Task: find which of 11 elemental crystals has a Fermi velocity of 16.161 ×10⁵ m/s, within 0.500 ×10⁵ m/s. The Fermi velocity is calculated for one candidate at a time with revPBE in Quantum ESPRESSO 7.5.

From earlier calculations, the candidates have the following values of volume per atom:

| candidate | structure | volume per atom (Å³) |
|---|---|---|
| Ta | bcc | 18.491 |
| Au | bcc | 18.311 |
| Pt | fcc | 15.757 |
| W | bcc | 16.271 |
| Ta | fcc | 19.005 |
| Sb | Pm-3m | 30.648 |
| Bi | Pm-3m | 35.763 |
| As | Pm-3m | 20.912 |
| Ir | fcc | 14.617 |
| Fe | fcc | 10.889 |
| Rh | fcc | 14.259 |

For elemental crystals, the Fermi velocity is mostly higher where the volume per atom is larger, according to earlier results. The next candidate is chosen on this basis.

Rh comes first and gives 5.722 ×10⁵ m/s. The result lies below the target, so the search moves to a larger volume per atom. Sb, at 30.648 Å³, gives 15.435 ×10⁵ m/s. This is too low, so the next candidate has a larger volume per atom: Bi, with 35.763 Å³. It gives 16.157 ×10⁵ m/s. This crystal is the match, found after three runs.